The aim is to find the biaxial strain in its plane at which Bi2S3 (single layer) has a minimum direct gap of 1.428 eV, to within 0.008 eV. Each trial setting is calculated with PBEsol using VASP. Runs are available at -2, -1, 0, +1 and +2 % and at no other settings.

The search opens with a run at 0 %, which gives 1.414 eV.

The result is too low, but a single run says nothing about which way to go. A second run at -1 % gives 1.453 eV. We therefore have to stop without a setting that meets the target. The results for -1 % and 0 % bracket the target of 1.428 eV, but both miss the tolerance. 0 % comes closest, giving 1.414 eV. A straight line between the two results crosses the target at about -0.4 %.